Goal: among 12 films that contain sodium, a crystal with an ionisation energy of 4.0 eV (within 0.1 eV). Each candidate was run singly with PBEsol in VASP. The table below records the band gap of the candidates, taken from earlier calculations.

| candidate | crystal structure | film | band gap (eV) |
|---|---|---|---|
| RbNaLi2O2(100) | Pmn2_1 | 6.9 Å | 1.50 |
| NaTlF2(11-20) | R-3m | 5.2 Å | 2.47 |
| Na3VO4(100) | I-42m | 7.5 Å | 2.15 |
| Na2PdC2(11-20) | P-3m1 | 6.7 Å | 0.51 |
| CsNa3O2(100) | C2/m | 13.4 Å | 1.29 |
| Na5BrCl4(11-20) | R-3m | 6.0 Å | 3.81 |
| NaClO4(001) | Cmcm | 7.1 Å | 5.59 |
| Na2O(111) | antifluorite | 16.0 Å | 1.67 |
| NaLuS2(11-20) | R-3m | 3.9 Å | 3.03 |
| NaLaTe2(10-10) | R-3m | 7.9 Å | 1.55 |
| NaAs(100) | P2_12_12_1 | 5.9 Å | 0.31 |
| Na3Ag2Cl5(001) | – | 14 Å, Ag at the surface | 1.63 |

For films that contain sodium, earlier results showed band gap and ionisation energy rising together: where the band gap was larger, the ionisation energy was mostly higher as well. The candidates were chosen accordingly.

Run 1 was on Na3Ag2Cl5(001). The ionisation energy came to 5.8 eV. Above target, so the search went to Na2PdC2(11-20), whose band gap of 0.51 eV is smaller. Result: 4.0 eV. That matched the target of 4.0 eV within the tolerance, and the search among crystals stopped here.